## Tuning the Fermi velocity of Al2AsP (R-3m) by biaxial strain in the (0001) plane

We search for the biaxial strain in the (0001) plane that brings the Fermi velocity of Al2AsP (R-3m) to 6.427 ×10⁵ m/s, with a tolerance of 0.050 ×10⁵ m/s. Each run uses r2SCAN in VASP. The crystal structures were relaxed with PBE before these calculations. The calculations can be set up for the following settings and no others: -1, 0, +1 and +2 %.

At 0 %, the first calculation yields 7.079 ×10⁵ m/s. This is too high, and one run does not show which way to go. A second run at +1 % gives 6.678 ×10⁵ m/s.

The last two runs define a line that meets the target near +1.6 %. Running at +2 %, the nearest setting, gives 6.452 ×10⁵ m/s. The deviation from the target of 6.427 ×10⁵ m/s is within the tolerance, so no further runs are needed.